The question was at which biaxial strain in the (001) plane the band gap of Pb2SeS (P4/mmm) reached 0.38 eV, within 0.01 eV. We answered it with TPSS calculations in VASP 6.6.1. Runs were possible only at -1.5, -0.75, 0, +0.75 and +1.5 %.

We started at 0 %. The result was 0.33 eV.

The value lay below the target. One run could not tell us which way to move. At +1.5 %, we got 0.44 eV.

A linear estimate put the target at about +0.68 %. The next run used +0.75 %, the nearest setting. Result: 0.38 eV.

This was within the tolerance. The search stopped.